The question was which of these 11 films that contain fluorine has an ionisation energy of 6.048 eV, give or take 0.090 eV. I ran the candidates one by one with LDA in GPAW. Earlier calculations give the mean nearest-neighbour distance for each candidate:

| candidate | crystal structure | film | mean nearest-neighbour distance (Å) |
|---|---|---|---|
| NaBiF4(11-20) | R-3m | 4.0 Å | 2.17 |
| SrF2(110) | fluorite | 6.0 Å | 2.40 |
| CdF2(110) | fluorite | 11.2 Å | 2.25 |
| NaYF4(11-20) | R-3m | 3.8 Å | 2.12 |
| Cs2ZrF6(10-10) | P-3m1 | 21.4 Å | 2.20 |
| RbKF2(001) | – | 11 Å, K at the surface | 2.60 |
| NaF(001) | rock salt | 11.3 Å | 2.25 |
| ZnCdPF(11-20) | P-6m2 | 8.1 Å | 2.27 |
| MgZnF4(100) | Cmmm | 12.9 Å | 1.94 |
| RbF(001) | – | 11 Å, Rb at the surface | 2.70 |
| CuAgF4(001) | P2_1/c | 5.3 Å | 1.87 |

I chose by mean nearest-neighbour distance. In earlier results for films that contain fluorine, crystals with a larger mean nearest-neighbour distance mostly have a lower ionisation energy. RbKF2(001) came first, with a result of 6.475 eV. The result was above the target. So I went to a larger mean nearest-neighbour distance and chose RbF(001) (2.70 Å). That gave 6.059 eV. This one fits, so I stopped here.